Here the task was to find, among 8 crystals of space group Pbcn, a crystal with a maximum zone-centre phonon frequency without LO shift of 300 cm⁻¹ (tolerance 5 cm⁻¹). We worked through them one by one with MACE-MPA-0 calculations in MACE. From earlier calculations we already had the volume per atom of each candidate, listed below.

| candidate | volume per atom (Å³) |
|---|---|
| TiO2 | 10.57 |
| SnS2 | 22.89 |
| YTaO4 | 13.09 |
| NbAlO4 | 10.46 |
| SnO2 | 12.29 |
| ZnTe2O5 | 15.33 |
| ScTaO4 | 11.81 |
| TaAlO4 | 10.33 |

Among crystals of space group Pbcn, earlier results showed a larger volume per atom mostly going with a lower maximum zone-centre phonon frequency without LO shift, and that guided which candidate we picked.

We picked NbAlO4 to start with, and it came out at 780 cm⁻¹.

That was too high, so the next crystal had a larger volume per atom. It was ZnTe2O5, with 15.33 Å³, and it gave 751 cm⁻¹.

With the result above the target, we chose SnS2, which had a larger volume per atom at 22.89 Å³, and got 298 cm⁻¹.

That matched the target of 300 cm⁻¹, and the search ended after three runs.